The goal is a crystal with a volume per atom of 12.840 Å³. A deviation of up to 0.800 Å³ is accepted. There are 12 crystals of space group R3m to choose from. We calculate them one by one with r2SCAN in the unnamed plane-wave code.

The table below gives the known mean atomic mass of each candidate.

| candidate | mean atomic mass (u) |
|---|---|
| ScAl2B2N5 | 19.1 |
| In8As4P3N | 82.8 |
| BaNiCu2 | 80.8 |
| Si3Ge4Sn | 61.7 |
| In2B2SbAsN2 | 59.5 |
| Zn3CdO4 | 46.6 |
| Ga2In2Sb3P | 95.7 |
| Cu3AsSeS3 | 55.1 |
| TiWC | 81.2 |
| BeCd4Te4Se | 104.8 |
| TiWCN | 64.4 |
| Zn5Cd2Se7 | 78.9 |

Among crystals of space group R3m, earlier results link a higher mean atomic mass to a larger volume per atom in most cases. This guides the search.

1. ScAl2B2N5 is calculated first. It gives 9.354 Å³.
2. The value falls short of the target. A higher mean atomic mass is called for. Zn3CdO4 has 46.6 u and gives 12.788 Å³.

This is the crystal that was sought.